### Screening electron affinities of films that contain mercury

The aim is an electron affinity of 4.354 eV, within 0.030 eV, among 11 films that contain mercury. Each candidate gets its own PBE calculation in VASP 6.6.1. Previous calculations give these band gaps for the candidates.

| candidate | crystal structure | film | band gap (eV) |
|---|---|---|---|
| Zn2Hg2SeS3(11-20) | P3m1 | 4.1 Å | 1.84 |
| Cd4HgS5(11-20) | R3m | 6.3 Å | 1.52 |
| Cd3Hg3Te2Se4(11-20) | – | 7 Å, Se at the surface | 0.77 |
| Zn4HgTeSe4(100) | Imm2 | 8.4 Å | 1.13 |
| ZnHg2Te2Se(100) | I-4m2 | 4.5 Å | 1.13 |
| MgCd3HgTe5(100) | Imm2 | 4.7 Å | 1.60 |
| ZnHg2SeS2(11-20) | P3m1 | 10.4 Å | 0.78 |
| ZnCdHgS3(11-20) | P3m1 | 8.2 Å | 1.42 |
| MgHg4S5(11-20) | R3m | 4.2 Å | 1.53 |
| Zn2Hg2TeSe2S(11-20) | R3m | 6.4 Å | 1.14 |
| Cd2Hg2SeS3(11-20) | P3m1 | 10.7 Å | 1.25 |

Earlier results for films that contain mercury show that those with a larger band gap mostly have a smaller electron affinity. This guides the choice among the candidates.

1. Cd3Hg3Te2Se4(11-20) is calculated first and gives 4.688 eV.
2. With the value too high, Zn2Hg2TeSe2S(11-20) comes next for its larger band gap of 1.14 eV, and it gives 4.371 eV.

This is the crystal we were looking for, so the search stops here.